Problem: at which strain along [1-100] under uniaxial stress does the density of Si3C (R3m) reach 2.850 g/cm³, within 0.004 g/cm³? We answer this with calculations using Tersoff in LAMMPS 22 Jul 2025. The allowed settings are -4.5, -3, -1.5 and 0 %, and no others.

A first calculation at -1.5 % yields 2.796 g/cm³. We have a value that is too low. It is known that stretching a crystal usually lowers its density. That points the search toward -3 %. With -3 % we obtain 2.823 g/cm³. The linear estimate is -4.5 %. Of the available settings, -4.5 % is nearest. It yields 2.851 g/cm³. That is close enough to 2.850 g/cm³. No further run is needed.